I looked for the pressure at which TiSi2 (Fddd) has a lattice parameter b of 8.1338 Å, allowing 0.0060 Å either way, and used PBE in VASP for every run. Runs can be done at 0, 2, 4 and 6 GPa and at no other setting.

The first run, at 0 GPa, gave 8.2638 Å.

The current value is too high. Pressure usually shortens the lattice parameters, so I chose 4 GPa as the next setting. It gave 8.1758 Å.

The last two runs put the target at about 5.9 GPa on a straight line. At 6 GPa, the nearest available setting, I got 8.1357 Å.

The value of 8.1357 Å at 6 GPa is close enough to 8.1338 Å. In total I needed three runs.